The pressure needed for a given lattice parameter b of HfTa3Si4 (Pmmm)

Here I looked for the pressure that gives HfTa3Si4 (Pmmm) a lattice parameter b of 4.437 Å, allowing a deviation of 0.010 Å. All runs used PET-OMAD-S in UPET. Since the calculations can only be done at 0, 5, 10 and 20 GPa, the question really comes down to which of these settings gets closest.

Starting at 0 GPa, the value is 4.681 Å. The current result is too high, and pressure usually shortens the lattice parameters. Putting those two together, the next setting to try was 5 GPa. It gave 4.611 Å. If the value changed linearly, the target would be reached near 17.4 GPa. So the next run is at 20 GPa, the nearest setting available, giving 4.440 Å. That is within the tolerance, so the search stops here.